Among 10 crystals that contain silicon, one with an elastic constant C12 of 175.8 GPa is sought. The tolerance is 6.0 GPa. Calculations run one by one with UPET and PET-MAD-S 1.6.

The following table shows the formation energy for each candidate. The values come from earlier calculations.

```
candidate   structure  formation energy (eV/atom)
HfTaSiC           R3m                       -0.68
Si3Pb3N8           R3                        0.14
Mo2SiP          P-6m2                       -0.53
Si4GeC5          P3m1                       -0.19
SiGeSn6         P-4m2                        0.07
Zr2Si3GeN8        R3m                       -0.92
TiSiN2           R-3m                       -1.11
SrAl2GaSi       P-3m1                       -0.28
SiGe4Sn3        P-43m                        0.05
Si3P4            P31c                       -0.04
```

This search draws on earlier results for crystals that contain silicon. In those, the elastic constant C12 was mostly lower when the formation energy was higher. The next candidate is chosen accordingly.

For Si3P4, the first candidate, the elastic constant C12 is 45.0 GPa. The result falls short. Next comes TiSiN2, with a lower formation energy of -1.11 eV/atom. The calculation gives 173.8 GPa. With this result the search is complete after two runs. This crystal is the answer.